Finding the share of Ge replaced by Si that gives HfRhGe (P-62m) the right volume per atom

Calculations with MACE-MPA-0 in MACE are used to track down the share of Ge replaced by Si at which the volume per atom of HfRhGe (P-62m) comes to 16.038 Å³, allowing a margin of 0.050 Å³. Because runs can only be performed at 0, 33.3, 66.7 and 100 %, the question comes down to choosing among these settings.

At 100 %, the opening run comes out at 15.895 Å³.
The search began at the edge of the range, where the result turned out too low. That narrowed the options to settings on one side only, and the following run, with 33.3 %, gives 16.455 Å³.
The target lies between the results at 33.3 % and 100 %, so the next run is made at 66.7 %, which falls between the two. It gives 16.137 Å³.
The search closes without a match. The target of 16.038 Å³ lies between the results for 66.7 % and 100 %, two adjacent settings, but both miss by more than the tolerance allows. Of the pair, 66.7 % comes nearest with 16.137 Å³. Interpolating linearly between them puts the target at about 80 %.

Taken together, the calculations described so far appear in the following table in the order in which they were run.

```
share replaced (%)  volume per atom (Å³)
100                               15.895
33.3                              16.455
66.7                              16.137
```